We search 12 crystals of four elements for a minimum direct gap of 1.4 eV, with a tolerance of 0.2 eV. Candidates are calculated one by one using WC in FLEUR. Structure relaxation was done separately, with LDA, before these runs.

Below, the candidates are listed with their known mean atomic mass.

```
candidate          mean atomic mass (u)
TaMnAlCo (F-43m)                  80.45
Sr2HfSnO6 (I4/m)                  56.84
Ba2TaBiO6 (Fm-3m)                 76.06
AlGaIn2O6 (P-6m2)                 42.23
AlCdS2Cl (P2/m)                   47.79
La2AlGaO6 (R-3)                   47.05
LuAlGa2S6 (R3)                    53.38
InCdS2Cl (P2/m)                   65.36
Pb4Te2SeS (C2/m)                 149.38
NaTaSO2 (P4/mmm)                  53.60
CsPbIBr2 (P4/mmm)                125.36
YScInN3 (C2/m)                    48.45
```

The search is guided by earlier results for crystals of four elements: where the mean atomic mass is higher, the minimum direct gap is mostly smaller.

The search begins with Pb4Te2SeS, which gives 0.3 eV. Since the value is below the target, the next choice is CsPbIBr2, whose mean atomic mass is lower at 125.36 u. The result is 1.0 eV. The value is too low. TaMnAlCo, with a lower mean atomic mass of 80.45 u, comes next and gives 0.2 eV. The result for TaMnAlCo moved away from the target, against the rule of thumb. The mean atomic mass is therefore not all that counts, and the search goes on. We need a higher value and therefore a lower mean atomic mass. The next candidate, LuAlGa2S6 (53.38 u), yields 1.2 eV. This is the crystal the search was looking for.